For Rb2S (antifluorite), runs with PBEsol in VASP 6.6.1 were used to locate the pressure that gives a volume per atom of 33.1 Å³ ± 0.2 Å³. Results exist for the settings 0, 1, 2 and 3 GPa only. Intermediate settings were not computed.

Starting at 0 GPa, the value obtained is 37.7 Å³. As pressure lowers the volume per atom, and the value obtained so far was too high, the search continued with 2 GPa. The result was 34.4 Å³.

From the last two points, a linear estimate puts the target at roughly 2.8 GPa. The nearest setting is 3 GPa, where the result is 33.2 Å³. With 33.2 Å³ at 3 GPa, the target of 33.1 Å³ is met. In total, three runs were required.